For Al2Ni (P-3m1), the share of Ni replaced by Co is to be found at which the volume per atom equals 13.32 Å³ within 0.01 Å³. To this end, a series of calculations is performed in VASP with PBEsol. Runs were possible at 0, 33.3, 66.7 and 100 % only, and the discussion below is confined to these settings.

As a starting point, the calculation at 0 % gives 13.51 Å³. The value obtained at the extreme setting used first is too high. This leaves only the settings on one side to be examined, beginning with 33.3 %, for which the calculation gives 13.46 Å³.

Although the change went the right way, it fell short of the target, so the setting is advanced to 66.7 %. The result there is 13.39 Å³. Proceeding in the same direction, as the last step was insufficient, the next run at 100 % yields 13.32 Å³. With this result, the target of 13.32 Å³ is met within the tolerance, and the search concludes after four runs.